At what biaxial strain in the (0001) plane does the density of ZrHf (WC type) reach 9.64 g/cm³, within 0.02 g/cm³? We answer this with PBE calculations in ABINIT 10.8.3. We can carry out calculations at 0, +1, +2 and +3 %, and at no other settings.

At 0 % the result is 9.76 g/cm³. At this stage the value is too high. Given that stretching a crystal usually lowers its density, the next setting is +1 %, at 9.63 g/cm³. That falls within the tolerance, which ends the search after two runs. Between the runs, an exact 9.64 g/cm³ corresponds to roughly +0.92 %.